### Finding the share of Si replaced by Ge that gives Ca3SiO (Imma) the wanted density

Using PBE+D3(BJ) in CP2K, we look for the share of Si replaced by Ge at which Ca3SiO (Imma) has a density of 2.99 g/cm³, give or take 0.03 g/cm³. The workflow supports runs at 0, 25, 50, 75 and 100 % and at no other settings.

Our first run is at 0 % and gives 2.64 g/cm³. A first run at the outermost setting gave a value that was too low. The only way to go from there is toward the other end, so we tried 50 % next and got 2.98 g/cm³. That is inside the tolerance for a target of 2.99 g/cm³, so we stop after two runs.